## Screening crystals of space group I-4m2 by density: a guide for beginners

This search asks which of 13 crystals of space group I-4m2 reaches a density of 5.1 g/cm³, with a tolerance of 0.2 g/cm³. The calculations use MACE-MPA-0+D3(BJ) in MACE 0.3.16 and treat the candidates one by one.

Before calculating anything, we collect the known mean atomic mass of every candidate in a table.

| candidate | mean atomic mass (u) |
|---|---|
| ZrHfSiPbO8 | 52.7 |
| YSc2InN4 | 43.7 |
| BaCaCu4O4 | 49.6 |
| LaTaGe2O8 | 49.4 |
| LuTaO4 | 70.0 |
| RbGaH4 | 26.5 |
| Hf2SiSnO8 | 52.6 |
| ZrHf5Si2O16 | 54.0 |
| Ga3AsP2 | 57.7 |
| Zr5HfSi2O16 | 39.4 |
| Pb2CO2 | 91.7 |
| In5Sb2As3 | 104.2 |
| ScNbGe2O8 | 34.3 |

A helpful pattern comes from earlier results for crystals of space group I-4m2: when the mean atomic mass is higher, the density is mostly higher too. We use this to decide where to look. Our first choice is YSc2InN4. Its density turns out to be 5.9 g/cm³. Since the result is too high, the next candidate should have a lower mean atomic mass. ScNbGe2O8, at 34.3 u, gives 5.0 g/cm³. Since this result falls within the tolerance, we have found the crystal that matches 5.1 g/cm³, after two runs.